Which of these 10 crystals of space group Cm that contain chlorine reaches a formation energy of -1.2295 eV/atom (within 0.0300 eV/atom)? We check one candidate after another with PBE+D3(BJ) calculations in the unnamed code. For each candidate, the mean nearest-neighbour distance is already known from earlier calculations:

| candidate | mean nearest-neighbour distance (Å) |
|---|---|
| Nb2Br7Cl | 2.5210 |
| Ta2Br5Cl3 | 2.4804 |
| Nb2Br5Cl3 | 2.4839 |
| SnTeICl | 2.8550 |
| Zr2CdHgP3Cl3 | 2.5720 |
| SnSeICl | 2.7488 |
| VBrCl | 2.5103 |
| CdBrCl | 2.6970 |
| Cd3Br5Cl | 2.7385 |
| BiSbCl | 2.7157 |

In earlier results for crystals of space group Cm that contain chlorine, the crystals with a higher formation energy were mostly the ones with a larger mean nearest-neighbour distance, so we use the mean nearest-neighbour distance to guide the search.

We start with SnSeICl, which gives -0.4411 eV/atom. That is too high. The next candidate, Ta2Br5Cl3, has a smaller mean nearest-neighbour distance (2.4804 Å) and gives -1.2240 eV/atom. So this crystal matches within the tolerance, and the search stops here.